**Target minimum direct gap among crystals that contain molybdenum**

Target: a minimum direct gap of 1.48 eV, within 0.02 eV, among 9 crystals that contain molybdenum. Each candidate is calculated in turn with rev-vdW-DF2 in Quantum ESPRESSO. Earlier calculations provide the volumes per atom below for the candidates.

| candidate | structure | volume per atom (Å³) |
|---|---|---|
| Mo4Te4Se3S | Pm | 22.693 |
| MoTeSe | P-3m1 | 22.998 |
| WMoSe2S2 | Pm | 19.197 |
| Mo3TeSe5 | Cm | 21.459 |
| WMoS4 | Pmma | 17.958 |
| W2Mo2Te7Se | Pm | 25.512 |
| WMo2Se2S4 | P3m1 | 18.737 |
| WMoSe4 | Pmma | 20.598 |
| W3MoTe8 | P-6m2 | 25.647 |

Earlier results for crystals that contain molybdenum show that those with a larger volume per atom mostly have a smaller minimum direct gap, which guides the choice. We start with Mo3TeSe5, which gives 1.26 eV. To raise the result, WMo2Se2S4 is chosen for its smaller volume per atom of 18.737 Å³. It gives 0.95 eV. With WMo2Se2S4, the result moved away from the target despite its volume per atom. The volume per atom is thus only a partial guide, and the search proceeds. Since the value falls short of the target, WMoS4 follows, with a smaller volume per atom (17.958 Å³) and a result of 1.47 eV. At 1.47 eV, WMoS4 reaches the target of 1.48 eV. In total, three runs were needed.